## Finding the share of Se replaced by S at which SbSeI (Pnma) reaches a given lattice parameter c

Using PBE+D3(BJ) in VASP, we search for the share of Se replaced by S at which the lattice parameter c of SbSeI (Pnma) lies within 0.010 Å of 10.324 Å. In this exercise the calculations can be carried out only at the settings 0, 25, 50, 75 and 100 %, so the answer must be chosen from among these values.

We begin at 100 % and obtain 10.104 Å. With the first setting taken from one end of the range, the value it gives is too low, and so the search can only continue in one direction. Moving on to 50 %, we obtain 10.251 Å.

The straight line through the two latest runs meets the target at about 25 %. Taking the nearest available setting, 25 %, we find 10.324 Å. That is close enough to 10.324 Å to meet the tolerance, and the search is therefore finished.

For reference, every run from this exercise is collected in the following table in the order it was carried out.

| share replaced (%) | c (Å) |
|---|---|
| 100 | 10.104 |
| 50 | 10.251 |
| 25 | 10.324 |